Among 14 crystals that contain oxygen, we look for one with a density of 7.599 g/cm³, within 0.100 g/cm³. The density is calculated with r2SCAN using the unnamed code, for one candidate after another.

Each candidate's mean atomic mass is known in advance. The values are as follows.

```
candidate,mean atomic mass (u)
CrFeO3 (R-3),31.2
InBiTeO2 (I4mm),96.7
BaSrPb2O6 (Imm2),73.5
Ge2Sn2TeO (P4mm),87.7
ScTaPb2O6 (Pmm2),73.6
HfZn2SnO6 (R3),52.4
Mg2CdHg3O6 (R3),71.6
BaY2NiO5 (Immm),50.4
HfTiO4 (Cm),48.4
SrO (rock salt),51.8
WMoO6 (P42_12),47.0
Sr2Ti2Sb2OF2 (I4/mmm),63.2
ZrGe2O6 (P-31m),36.9
SiO2 (I4/mmm),20.0
```

Since earlier results for crystals that contain oxygen show that a higher mean atomic mass mostly goes with a higher density, we can use the mean atomic mass to guide the choice.

For the first candidate, ZrGe2O6, the density is 5.868 g/cm³. Below the target: a higher mean atomic mass is needed, and HfZn2SnO6, at 52.4 u, gives 7.627 g/cm³. With this result the search ends: this crystal is the one that was looked for.